Picking, from crystals of space group P4_2/mnm, a crystal with a chosen density

We are given 13 crystals of space group P4_2/mnm and need one with a density of 6.0 g/cm³, to within 0.3 g/cm³. Candidates are calculated one by one using PBEsol in the unnamed plane-wave code. The mean atomic mass of each candidate is already known and listed below.

```
candidate  mean atomic mass (u)
V8N                          47
Ga3Os                       100
MgS                          28
In3Ru                       111
MgSb2O6                      40
Ga3Ir                       100
Rh2WO6                       54
SiO2                         20
BeO                          13
CuF2                         34
CdSe                         96
ZrNi4As2                     68
FeF2                         31
```

To guide the choice, we use a trend from earlier results for crystals of space group P4_2/mnm: those with a higher mean atomic mass mostly have a higher density. We begin with CuF2 and obtain 5.0 g/cm³. To bring the value up, the next candidate has a higher mean atomic mass: V8N (47 u). It returns 6.4 g/cm³. Next, a linear estimate gives a mean atomic mass of about 43 u, and MgSb2O6, with 40 u, is the closest candidate left. It gives 5.9 g/cm³. Here we have found the crystal in question, and no further run is needed.